## Locating the share of Cd replaced by Hg at which CdCN2 (R-3m) reaches a set mean nearest-neighbour distance

We search for the share of Cd replaced by Hg that brings the mean nearest-neighbour distance of CdCN2 (R-3m) to 1.530 Å, allowing 0.001 Å, using HSE06 in VASP. The setting can take the values 0, 33.3, 66.7 and 100 %, and runs at intermediate settings are not possible.

Starting from 66.7 %, the calculation returns 1.525 Å. Too low, but a single run does not tell us the direction. At 0 % the result is 1.516 Å. Wrong direction: the next run goes to 100 %, on the opposite side, and yields 1.530 Å. That meets the target of 1.530 Å within the tolerance. The search ends after three runs.